Tuning the isotopically pure lattice thermal conductivity at 300 K of GaN (wurtzite) by shear strain between [0001] and [1-100]

For GaN (wurtzite), the shear strain between [0001] and [1-100] is varied until the isotopically pure lattice thermal conductivity at 300 K comes within 0.7 W/(m K) of 288.7 W/(m K), with each setting calculated in VASP at the PBEsol level. Only the settings 0, +1.5, +3 and +4.5 % are available for runs.

The search is started at +1.5 %, where 294.1 W/(m K) is found. Because a single run gives no indication of how the setting should be changed to lower the value, a second run is performed at +4.5 %. The result is 280.0 W/(m K). A linear estimate places the target at about +2.6 %. Since +3 % is the nearest setting available, the next run is made there, with a result of 288.4 W/(m K). With this result inside the tolerance, the search is complete after three runs.